### Step by step: choosing the strain along [001] under uniaxial stress for a wanted maximum zone-centre phonon frequency without LO shift in CdF2 (fluorite)

Using PBEsol in GPAW, we will search for the strain along [001] under uniaxial stress at which the maximum zone-centre phonon frequency without LO shift of CdF2 (fluorite) comes to 343.0 cm⁻¹, allowing a deviation of 2.0 cm⁻¹. You cannot pick any value you like here. Runs are possible at -3, -2, -1 and 0 %, and at no other settings.

To begin, a run at 0 % yields 303.6 cm⁻¹. The first run already used a setting at the end of the range, and its value came out too low. That leaves only the settings on one side of it, so the next run uses -1 %. It gives 316.2 cm⁻¹. From the last two runs, a linear estimate puts the target at roughly -3.1 %. We take -3 %, the nearest available setting, and obtain 342.3 cm⁻¹. This result is close enough to the target of 343.0 cm⁻¹, and the search stops here after three runs.